Using PBEsol in Quantum ESPRESSO, we search for the pressure at which the density of MgCu2 (cubic Laves) equals 6.9 g/cm³, give or take 0.1 g/cm³. Calculations are available only at 0, 5, 10, 15 and 20 GPa, so the answer has to be one of these settings.

At 0 GPa, the starting point, the result is 6.0 g/cm³.

At present the result is too low. We know that pressure raises the density, and this points towards 5 GPa. That setting gives 6.3 g/cm³.

Drawing a straight line through the last two results, we expect the target near 15.0 GPa. We therefore run at 15 GPa, the closest available setting, and obtain 6.7 g/cm³.

From a straight line through the two latest points, the target should lie at roughly 20.0 GPa. A run at 20 GPa, the nearest setting to this, yields 6.9 g/cm³.

This lies within the tolerance, so 6.9 g/cm³ counts as reached after four runs in total.